For Cd2SeS (P3m1), we want the biaxial strain in the (0001) plane that gives a band gap of 0.62 eV within 0.01 eV. Calculations with PBEsol in VASP settle this. Keep in mind that runs can be done only at -4.5, -3, -1.5 and 0 %.

The search begins with a run at 0 %, which gives 0.66 eV. An extreme setting was used first, and the result was too high. The remaining candidates all lie on one side of it. Next is -3 %, with a result of 0.54 eV. A straight line through the two latest results hits the target at about -1.0 %. The closest setting is -1.5 %, with a result of 0.62 eV. This is within the tolerance, so the search ends here.